For GaAlN2 (P3m1), the question is which biaxial strain in the (0001) plane yields an in-plane stress of -6.7 GPa within 0.6 GPa. Calculations with PBE, carried out in VASP, provide the answer. Calculations are available only at the following settings: -1.5, -0.75, +0.75 and +1.5 %.

At +1.5 %, the initial run returns 6.2 GPa. The current value is too high, and the physics offers a clear guide here: more stretching needs more tensile stress. Following this, the search turns to +0.75 %, where the value is 3.3 GPa. Fitting a straight line to the last two results gives an estimate of about -1.84 %. The nearest available choice is -1.5 %, where the calculation returns -6.6 GPa. With the result now inside the tolerance, the search ends. It required three runs in all.